The question considered here is at which strain along [001] under uniaxial stress the minimum direct gap of MgO (rock salt) reaches 4.814 eV, to within 0.009 eV. It is answered by calculations with PBE+D3 in ABINIT 10.8.3. Structural relaxation preceded these calculations and was carried out with PBEsol. It should be understood that results can be obtained solely at -1.6, -0.8, 0, +0.8 and +1.6 %.

The initial run is made at 0 %. It gives 4.784 eV. The result lies below the target. To establish which way to move, a second run is made at -0.8 %, yielding 4.817 eV.

This value lies within the tolerance, so no further runs are needed. If one interpolates between the runs, the setting for exactly 4.814 eV is about -0.727 %.